## How I found the strain along [001] under uniaxial stress for a chosen volume per atom in NbCoCu (Imma)

At what strain along [001] under uniaxial stress does NbCoCu (Imma) reach a volume per atom of 13.356 Å³, within 0.010 Å³? I worked it out with r2SCAN calculations in the unnamed plane-wave code. Keep in mind that I can only compute at -2.4, -1.2, 0 and +1.2 %.

I started at 0 % and got 13.332 Å³. The current value is too low. I went to +1.2 % because stretching a crystal usually gives it more volume, and that run returned 13.384 Å³. Between the neighbouring settings 0 % and +1.2 %, the result crosses 13.356 Å³, yet both miss the tolerance. The best I have is 0 %, at 13.332 Å³. If you draw a straight line between the two, it reaches 13.356 Å³ at about +0.6 %.